### Finding the biaxial strain in the (001) plane at which TiN (rock salt) reaches a given maximum zone-centre phonon frequency without LO shift

Runs with PBE in GPAW 26.7.0 were made to find the biaxial strain in the (001) plane at which TiN (rock salt) had a maximum zone-centre phonon frequency without LO shift of 523 cm⁻¹, within 1 cm⁻¹. Calculations could be carried out only at 0, +0.75, +1.5 and +2.25 %.

The first run, at 0 %, gave 508 cm⁻¹. The first run sat at one end of the range of settings and fell short of the target. With settings left on one side only, +0.75 % was chosen next. It gave 517 cm⁻¹. A straight line through the last two runs reached the target at about +1.25 %. The nearest setting available was +1.5 %, which gave 523 cm⁻¹. This was within the tolerance of the target, and the search ended after three runs.

The runs are tabulated below in the order in which they were performed.

| strain (%) | max. phonon at Γ, no LO shift (cm⁻¹) |
|---|---|
| 0 | 508 |
| 0.75 | 517 |
| 1.5 | 523 |